We look for a crystal among 11 crystals that contain cobalt whose Debye temperature is 489.6 K, to within 5.0 K. Each candidate is calculated in turn with PET-OMat-S, using UPET. Previous calculations have established the volume per atom of each candidate. These values are collected here.

\begin{tabular}{lr}
\hline
candidate & volume per atom (Å³) \\
\hline
CoRhBiAs (P3m1) & 17.759 \\
Al3CoNiCu (P4mm) & 12.284 \\
Al5CoNi2PtRu (Amm2) & 12.830 \\
CoNi2B3 (Cmcm) & 7.947 \\
FeCoNi9Pt (P3m1) & 11.341 \\
TiTaAl3Co3 (P-4m2) & 13.701 \\
Al2Co2Ag (R-3m) & 13.877 \\
MnCo3Ni (R3m) & 10.844 \\
Co3Ni (Cu3Au type) & 10.824 \\
FeCo4 (C2/m) & 11.043 \\
Cr2Co2SiGe (P-3m1) & 11.840 \\
\hline
\end{tabular}

Earlier results for crystals that contain cobalt show that those with a larger volume per atom mostly have a lower Debye temperature. This guides the choice of the next candidate.

For FeCo4, the first crystal calculated, the result is 446.7 K. The result lies below the target. We therefore move to a smaller volume per atom and calculate Co3Ni (10.824 Å³), which yields 487.7 K. This crystal therefore meets the requirement, which completes the search.